## Searching films that contain zinc for a given ionisation energy

Which of 15 films that contain zinc has an ionisation energy of 4.87 eV, to within 0.07 eV? The ionisation energy is calculated with PBEsol in Quantum ESPRESSO, one candidate at a time. Values of band gap for the candidates come from earlier calculations and are given below.

```
candidate         crystal structure    film  band gap (eV)
Zn5TeSe2S2(100)                Imm2   8.0 Å            1.5
Zn3Se2S(100)                 Cmc2_1  11.7 Å            2.1
ZnSe2(110)                     Pa-3   8.8 Å            0.9
ScZn2Te3H(11-20)              P-6m2   3.9 Å            0.7
Mg3ZnO4(010)                   C2/m   7.5 Å            1.4
ZnPbPF(100)                  P4/nmm   5.9 Å            0.8
Zn3SO2(110)                  Cmc2_1   5.1 Å            2.1
Zn5TeSe3S(010)                 Imm2   6.0 Å            1.5
ZnGeN2(100)                  Pna2_1   5.4 Å            1.6
ZrZnO3(11-20)                   R3c  10.6 Å            3.1
LiZnN(110)             half-Heusler   8.6 Å            0.6
ZnBeHgTe3(010)                   Cm   6.4 Å            1.5
Zn3CdO4(010)                     Cm   6.6 Å            1.1
Mg2ZnCdO4(11-20)               R-3m   6.1 Å            0.7
MgZnO2(010)                      Cm   4.9 Å            2.2
```

In earlier results for films that contain zinc, the ionisation energy was mostly higher where the band gap was larger. This rule, limited to films that contain zinc, informs the selection.

The first candidate is ZrZnO3(11-20), with an ionisation energy of 6.77 eV. Since the value is too high, Zn3CdO4(010) is chosen for its smaller band gap of 1.1 eV. Its result is 6.01 eV. Too high. The next candidate should have a smaller band gap, so LiZnN(110) (0.6 eV) is tried. It gives 3.86 eV. On a linear estimate the target needs a band gap of about 0.8 eV. Among the remaining candidates, ZnPbPF(100) is closest at 0.8 eV. Its result is 4.83 eV. Having found the crystal that meets the target, the search stops after four runs.